Screening films that contain gallium for a target surface energy

For 9 films that contain gallium, the aim is to find one with a surface energy of 1.417 J/m² (tolerance 0.070 J/m²). The surface energy was obtained one candidate at a time, using PBEsol in Quantum ESPRESSO. Earlier calculations provide mean nearest-neighbour distance for all candidates, as summarised below.

\begin{tabular}{lrrr}
\hline
candidate & crystal structure & film & mean nearest-neighbour distance (Å) \\
\hline
Li3Al2GaO6(010) & C2/m & 4.3 Å & 1.862 \\
ScGaN2(100) & Pmn2\_1 & 5.0 Å & 1.924 \\
GaInSb2(100) & Pmn2\_1 & 4.4 Å & 2.650 \\
GaNi2Sb(100) & Pmn2\_1 & 7.3 Å & 2.407 \\
Al2GaP2N(11-20) & P3m1 & 7.3 Å & 2.097 \\
GaInN2(11-20) & R3m & 10.1 Å & 1.960 \\
Ga2In3SbAs4(100) & Imm2 & 6.4 Å & 2.557 \\
Ga3InAs2P2(010) & Cm & 6.0 Å & 2.389 \\
GaAl3N4(11-20) & P3m1 & 7.8 Å & 1.851 \\
\hline
\end{tabular}

Earlier results for films that contain gallium indicate that those with a larger mean nearest-neighbour distance mostly have a lower surface energy, and the choice was guided by this. The search begins with Ga3InAs2P2(010). Its surface energy comes out as 0.761 J/m². To bring the result up, Al2GaP2N(11-20) was tried, having a smaller mean nearest-neighbour distance of 2.097 Å. It gives 0.634 J/m². Contrary to the rule of thumb, Al2GaP2N(11-20) moved the result away from the target. Mean nearest-neighbour distance alone does not decide the outcome, and the search goes on. To bring the result up, GaAl3N4(11-20) was tried, having a smaller mean nearest-neighbour distance of 1.851 Å. It gives 2.267 J/m². A linear estimate from the last two results places the target near a mean nearest-neighbour distance of 1.979 Å. The closest remaining candidate is GaInN2(11-20), at 1.960 Å, which gives 1.419 J/m². This crystal meets the tolerance and is the one that was looked for.